Which of 13 crystals that contain ruthenium has a mean nearest-neighbour distance of 2.18 Å, to within 0.03 Å? Calculations with MACE-MPA-0 in MACE 0.3.16, one candidate at a time, answer this.

The mean atomic mass of all candidates is already available, as shown in the following table.

| candidate | structure | mean atomic mass (u) |
|---|---|---|
| Ir2RuWO8 | Pmmm | 66 |
| RuW | Imma | 142 |
| GaRu3 | I4/mmm | 93 |
| ZrRuN2 | P4/mmm | 55 |
| CoNiRu2 | P-6m2 | 80 |
| RhRu3 | P-6m2 | 102 |
| CoRuSn4 | P4/mmm | 106 |
| SrCaTiRuO6 | P4mm | 37 |
| LaYRu6B4 | P6/mmm | 73 |
| Ta3Co5Rh2Ru2 | Pmm2 | 104 |
| Sr3ZrHfRuO9 | P3m1 | 52 |
| TaAgRu2 | Heusler | 123 |
| HfRu2Sn | Heusler | 125 |

Among crystals that contain ruthenium, a higher mean atomic mass has mostly gone with a larger mean nearest-neighbour distance in earlier results. We use this to choose the next candidate. The first candidate is LaYRu6B4, and its mean nearest-neighbour distance comes out as 2.34 Å. Too high, then, so we look for a lower mean atomic mass and pick ZrRuN2 (55 u). The result is 2.19 Å. This is the crystal we were looking for, so the search ends here.